**Finding the pressure at which NiPd4Pt3Si8 (Pm) reaches a target lattice parameter c**

For NiPd4Pt3Si8 (Pm), we look for the pressure that gives a lattice parameter c of 11.789 Å within 0.010 Å. Each run is a calculation with PET-OMAD-S in UPET 0.3.1. The setup permits calculations at 0, 3, 6, 9 and 12 GPa, and no other values can be chosen.

A first calculation is made at 3 GPa. The result is 11.842 Å. Because the current value is too high and pressure usually shortens the lattice parameters, the setting is moved accordingly. The run at 9 GPa gives 11.735 Å. From the last two runs, a linear estimate gives about 6.0 GPa. The next run is made at 6 GPa, the setting closest to it, with the result 11.787 Å. Since this is within the tolerance, the search is complete.